We search 10 crystals that contain indium for a band gap of 0.231 eV within 0.020 eV, running PBEsol+D3 in SIESTA on one candidate after another. The table below lists the formation energy of each candidate from earlier calculations.

\begin{tabular}{lrr}
\hline
candidate & structure & formation energy (eV/atom) \\
\hline
AlIn4SbP4 & Cm & -0.21 \\
GaIn2Sb3 & I-4m2 & -0.08 \\
In2SeS & R3m & -0.58 \\
GaIn2As3 & I-4m2 & -0.24 \\
ZnIn2SnO6 & R3 & -1.70 \\
In6BAs7 & R3m & -0.04 \\
Ga2In2Se3S & P3m1 & -0.56 \\
AlIn6As7 & R3m & -0.24 \\
In4TeSe2S & P3m1 & -0.47 \\
InN & wurtzite & -0.20 \\
\hline
\end{tabular}

The choice draws on earlier results for crystals that contain indium: where the formation energy is higher, the band gap is mostly smaller. We start with InN, which gives 0.000 eV. The result falls short of the target. We move to a lower formation energy and take In2SeS (-0.58 eV/atom), which yields 0.427 eV. The straight line through the two latest results hits the target near a formation energy of -0.41 eV/atom. In4TeSe2S, at -0.47 eV/atom, is the nearest remaining choice and returns 0.218 eV. That result matches the target within the tolerance, and this crystal is the one the search looks for.